## Determination of the strain along [1-100] under uniaxial stress at which BiSbS3 (R3m) attains a specified volume per atom

The question considered is which strain along [1-100] under uniaxial stress brings the volume per atom of BiSbS3 (R3m) to 24.49 Å³, with a tolerance of 0.03 Å³. It is answered by PBE+D3(BJ) calculations in GPAW. Results exist for the settings -3, -1.5, 0, +1.5 and +3 % only. Intermediate settings were not computed.

The run at -3 %, the first of the series, gives 24.21 Å³.
As stretching a crystal usually gives it more volume, and the value obtained so far was too low, the search continued with 0 %. The result was 24.47 Å³.
This is within the tolerance, and the search ends here.